## Finding a match for a given density in crystals of space group P4/mmm

Task: find which of 8 crystals of space group P4/mmm has a density of 3.926 g/cm³, within 0.300 g/cm³. The density is calculated for one candidate at a time, with PBE in VASP 6.6.1. For every candidate, the mean atomic mass is known in advance. It is given below.

| candidate | mean atomic mass (u) |
|---|---|
| SiTe4H | 89.9 |
| Ta2GeO | 112.6 |
| Bi3F | 161.5 |
| CaF2 | 26.0 |
| NbAl2 | 49.0 |
| Li2ZrN3 | 24.5 |
| KZrN | 48.1 |
| SrMo2Ge2 | 85.0 |

Earlier results for crystals of space group P4/mmm show that a higher mean atomic mass mostly goes with a higher density. This guides the choice.

First candidate: Li2ZrN3. Its density is 3.468 g/cm³.

The result is below target. We move to a higher mean atomic mass and pick CaF2 (26.0 u). Result: 3.050 g/cm³.

CaF2 went the wrong way. So the mean atomic mass is not all that counts. We go on. To bring the value up, KZrN with a higher mean atomic mass (48.1 u) is calculated next: 3.217 g/cm³.

Too low, so we look for a higher mean atomic mass. NbAl2 has 49.0 u. It gives 3.804 g/cm³.

This is the crystal that was looked for. The search ends after four runs.